**Locating a wanted net spin moment per atom among crystals that contain iron**

The task is to find, among 13 crystals that contain iron, a crystal whose net spin moment per atom lies within 0.060 μB of 0.568 μB. Candidates are calculated one after the other with SCAN in GPAW. Before these calculations, the structures were relaxed with PBEsol. Earlier calculations provide the density of states near the Fermi level for every candidate, as listed in the table.

```json
[
  {"candidate": "FeNi (CsCl type)", "DOS within 0.2 eV of the Fermi level (states/eV per atom)": 1.2},
  {"candidate": "Ba2FeMoO6 (Fm-3m)", "DOS within 0.2 eV of the Fermi level (states/eV per atom)": 0.2},
  {"candidate": "Sr2FeCoO6 (Fm-3m)", "DOS within 0.2 eV of the Fermi level (states/eV per atom)": 0.4},
  {"candidate": "Fe2CS (Pmc2_1)", "DOS within 0.2 eV of the Fermi level (states/eV per atom)": 0.3},
  {"candidate": "MnAlFePt (F-43m)", "DOS within 0.2 eV of the Fermi level (states/eV per atom)": 0.6},
  {"candidate": "FePd (P4/mmm)", "DOS within 0.2 eV of the Fermi level (states/eV per atom)": 0.6},
  {"candidate": "Sr2FeCuO6 (Fm-3m)", "DOS within 0.2 eV of the Fermi level (states/eV per atom)": 0.3},
  {"candidate": "AlFe2B2 (Cmmm)", "DOS within 0.2 eV of the Fermi level (states/eV per atom)": 0.2},
  {"candidate": "FeO (rock salt)", "DOS within 0.2 eV of the Fermi level (states/eV per atom)": 0.6},
  {"candidate": "Fe3Sn (Fm-3m)", "DOS within 0.2 eV of the Fermi level (states/eV per atom)": 0.8},
  {"candidate": "FePd (R-3m)", "DOS within 0.2 eV of the Fermi level (states/eV per atom)": 0.8},
  {"candidate": "FePd (NiAs type)", "DOS within 0.2 eV of the Fermi level (states/eV per atom)": 0.8},
  {"candidate": "Fe2Pd (I4/mmm)", "DOS within 0.2 eV of the Fermi level (states/eV per atom)": 0.8}
]
```

Since earlier results for crystals that contain iron show a higher density of states near the Fermi level mostly going with a larger net spin moment per atom, the density of states near the Fermi level is used to guide the choice. The first candidate is Fe2CS, and its net spin moment per atom comes out as 0.231 μB. The result is too low. Turning to a higher density of states near the Fermi level, the next candidate is Sr2FeCoO6 (0.4 states/eV per atom), which gives 0.573 μB. The search ends here, as this crystal is the one that was looked for.